## The lattice parameter a of crystals of the Cu3Au type and a search for a target value

The task is to find, among 9 crystals of the Cu3Au type, a crystal whose lattice parameter a is 4.467 Å to within 0.020 Å. I run PBE calculations in VASP for one candidate after another. The table below gives the mean atomic mass of each candidate, which is known in advance.

```
candidate,mean atomic mass (u)
CoAg3,95.64
TiPd3,91.78
TiAg3,92.87
AgP3,50.20
CrRh3,90.18
Li3Cu,21.09
Al3Ag,47.20
Zr3Cd,96.52
YSn3,111.26
```

I choose the next candidate using a trend from earlier results: in crystals of the Cu3Au type, a higher mean atomic mass mostly comes with a larger lattice parameter a.

I begin the search with TiPd3 and obtain a lattice parameter a of 3.923 Å.

Too low, so the next candidate should have a higher mean atomic mass. I pick YSn3, with 111.26 u, which gives 4.724 Å.

A straight line through the last two results puts the target at a mean atomic mass of about 105.01 u. Of the crystals left, Zr3Cd comes nearest, with 96.52 u, and it gives 4.461 Å.

This crystal meets the requirement, so no further candidates need to be checked.